## Finding the strain along [100] under uniaxial stress at which HfCoNi2Si4 (Pm) reaches a target volume per atom

To find the strain along [100] under uniaxial stress at which the volume per atom of HfCoNi2Si4 (Pm) is 13.805 Å³, within 0.005 Å³, I ran a series of calculations with PBE in VASP. Bear in mind that the calculations can be set up at -0.8, 0, +0.8 and +1.6 % and at no other settings.

At 0 %, the first calculation came out at 13.768 Å³. The value so far was too low, and since stretching a crystal usually gives it more volume, the next setting had to lie on the side that corrects this. I chose +0.8 %, which gave 13.794 Å³. The change was in the right direction, only too small, so I moved further to +1.6 %. That gave 13.817 Å³. No setting reached the target in the end. +0.8 % and +1.6 % are neighbours among the available settings, and 13.805 Å³ lies between their results, yet neither result falls within the tolerance. The closer of the two is +0.8 %, with 13.794 Å³, and a straight line between them reaches the target at about +1.18 %.